We seek the strain along [0001] under uniaxial stress at which RbKIBr (R3m) attains a volume per atom of 38.762 Å³ to within 0.009 Å³, determining it through LDA calculations in CP2K. Calculations are available only at -1, -0.5, 0, +0.5 and +1 %, so the answer has to be drawn from these settings.

At -0.5 %, the initial calculation yields 38.660 Å³. The result so far was too low, and since stretching a crystal usually gives it more volume, the next run used 0 %, which gave 38.705 Å³. A straight line through the last two runs reaches the target at about +0.63 %, and the nearest available setting, +0.5 %, gives 38.746 Å³. Continuing in the same direction, the next run at +1 % returns 38.789 Å³. The search thus closed without success. Between the adjacent settings +0.5 % and +1 % the result passes through the target of 38.762 Å³, yet neither of them lies within the tolerance. The nearer is +0.5 %, which gives 38.746 Å³, and linear interpolation between the two results points to a setting of about +0.69 %.